# Identifying a crystal of suitable refractive index among crystals of space group I-4 that contain selenium

Which of 10 crystals of space group I-4 that contain selenium has a refractive index of 2.528, within 0.010? The refractive index is calculated with r2SCAN in the unnamed code for one candidate at a time.

Earlier calculations provide the minimum direct gap for all candidates. These values are collected below.

```
candidate  minimum direct gap (eV)
Ga2CdSe4                     1.953
ZnAlGaSe4                    2.545
AlGaCdSe4                    2.391
ZnIn2Se4                     1.499
LiGaSiSe4                    3.215
Al4SeC2S                     1.874
Mg4BeSe5                     3.457
GaCuSiSe4                    1.881
Zn4BeSe5                     2.351
ZnAl2Se4                     2.873
```

For crystals of space group I-4 that contain selenium, earlier results indicate that the minimum direct gap and the refractive index mostly move in opposite directions: a larger minimum direct gap tends to accompany a smaller value of refractive index. The choice of candidates follows this. First, Mg4BeSe5 is calculated, giving a refractive index of 2.125. Too low a value calls for a smaller minimum direct gap, so Al4SeC2S (1.874 eV) follows. It gives 2.514. Because the result is too low, ZnIn2Se4 is calculated next. Its minimum direct gap of 1.499 eV is smaller, and it yields 2.599. After three runs, the search is closed without a result. The rule used to guide it, combined with the values found, requires a minimum direct gap between 1.499 eV and 1.874 eV, and none of the candidates not yet tried lies in that range. Of the crystals computed, Al4SeC2S came closest, with 2.514.